## Pressure as a route to a target mean nearest-neighbour distance in Y2PTe2S (P-3m1)

Calculations with PBE in VASP are used to find at which pressure the mean nearest-neighbour distance of Y2PTe2S (P-3m1) comes to 2.712 Å, within 0.005 Å. Runs could be performed at 0, 2, 4 and 8 GPa and at no other settings.

Starting at 0 GPa, the value obtained is 2.807 Å. The value so far was too high. Since pressure usually brings the atoms closer together, the next run moved to 2 GPa, which gave 2.779 Å. The last two runs, joined by a straight line, point to about 6.8 GPa. The closest available setting, 8 GPa, gives 2.715 Å. Since this is within the tolerance of the target value, the search was complete after three runs.